Goal: a band gap of 7.20 eV for KF (rock salt), within 0.06 eV, by choosing the pressure. Method: optB88-vdW, run in CP2K. Only the settings 0, 4, 8 and 12 GPa are open to us.

The starting point is 0 GPa. There the value is 6.27 eV. The search starts at the edge of the range of settings. That first value is already too low. So every remaining candidate lies on one side. Next comes 8 GPa. The result is 7.17 eV. The result is close enough to 7.20 eV. The search is complete after two runs.